The strain along [010] under uniaxial stress at which the mean nearest-neighbour distance of Cd8Te5Se3 (Pm) reaches 2.676 Å, within 0.001 Å, is determined from calculations with bond-order in LAMMPS. Runs can be carried out at -3.6, -2.4, -1.2 and 0 % and at no other settings.

The first calculation, at 0 %, gives 2.685 Å. Because stretching a crystal usually moves its atoms apart, and the current value is too high, the search was moved to -2.4 %. There, 2.680 Å was obtained. The straight line through the two latest values crosses the target at roughly -4.3 %. Accordingly, -3.6 % is chosen as the nearest available setting, and 2.676 Å is obtained. This meets the target: at -3.6 %, 2.676 Å is obtained.